Looking through crystals that contain lithium for a given Young's modulus

Among 10 crystals that contain lithium, I searched for one with a Young's modulus of 93.43 GPa, to within 3.00 GPa, calculating candidates one by one with WC in SIESTA.

From earlier calculations I already have the volume per atom for every candidate, listed below.

<table>
<tr><th>candidate</th><th>structure</th><th>volume per atom (Å³)</th></tr>
<tr><td>Li2ZrF6</td><td>P-31m</td><td>11.2</td></tr>
<tr><td>Li2Ag</td><td>P6/mmm</td><td>15.7</td></tr>
<tr><td>LiPd</td><td>R-3m</td><td>13.6</td></tr>
<tr><td>LiNbO3</td><td>R3c</td><td>10.6</td></tr>
<tr><td>LiYS2</td><td>R-3m</td><td>19.8</td></tr>
<tr><td>Li4AsH</td><td>I4_1/a</td><td>15.0</td></tr>
<tr><td>LiAg2Br3</td><td>Cmmm</td><td>22.7</td></tr>
<tr><td>LiPdSn2</td><td>Heusler</td><td>19.0</td></tr>
<tr><td>LiBeP</td><td>P4/nmm</td><td>12.9</td></tr>
<tr><td>Li2PbO2</td><td>C2/c</td><td>14.6</td></tr>
</table>

The choice is guided by earlier results for crystals that contain lithium, where a larger volume per atom has mostly come with a lower Young's modulus.

I start with Li2PbO2, which gives 33.15 GPa.

The result is too low. Next is LiNbO3, whose volume per atom is smaller at 10.6 Å³, and it gives 167.03 GPa.

Going by a straight line through the last two results, the target lies near a volume per atom of 12.8 Å³. The closest remaining candidate is LiBeP, at 12.9 Å³, which gives 114.84 GPa.

The last two results define a straight line that reaches the target at a volume per atom of about 13.8 Å³. Of the candidates not yet calculated, LiPd (13.6 Å³) is closest, and its result is 92.06 GPa.

So this is the one, found after four runs.